This search concerns Pd4Mo (I4/m). We want the biaxial strain in the (001) plane at which its volume per atom is 15.07 Å³, within 0.02 Å³. All runs use r2SCAN in VASP 6.6.1. Only the settings 0, +1, +2 and +3 % can be used for the runs.

First we calculate at 0 %. This gives 14.87 Å³. The current value is too low. Because stretching a crystal usually gives it more volume, the next setting is +1 %. This run gives 14.98 Å³. A linear estimate from the last two runs gives about +1.8 %. The nearest setting available is +2 %. There we get 15.08 Å³. This lies within the tolerance. The search took three runs.